**Searching among crystals of two elements for a chosen cohesive energy**

The search here runs through 12 crystals of two elements, looking for a cohesive energy of 3.2 eV/atom within 0.1 eV/atom. Each candidate is calculated in turn with RPA@HF, using VASP. These values rest on structures that had already been relaxed with a different method, AFQMC.

For every candidate, the mean atomic mass is known in advance, as follows.

```
candidate           mean atomic mass (u)
PbS (rock salt)                    119.6
BaO (rock salt)                     76.7
ZnS (zinc blende)                   48.7
SnC (zinc blende)                   65.4
CaF2 (fluorite)                     26.0
BeS (zinc blende)                   20.5
MgS (zinc blende)                   28.2
BeO (rock salt)                     12.5
CdTe (zinc blende)                 120.0
SrF2 (fluorite)                     41.9
CdF2 (fluorite)                     50.1
BeO (zinc blende)                   12.5
```

A useful pattern holds for crystals of two elements in earlier results: a higher mean atomic mass mostly comes with a lower cohesive energy. The first candidate is BeO (zinc blende), and its cohesive energy comes out as 6.0 eV/atom. Since the value is above the target, PbS follows, its mean atomic mass of 119.6 u being higher. It returns 3.3 eV/atom. This crystal fits, and the search ends here.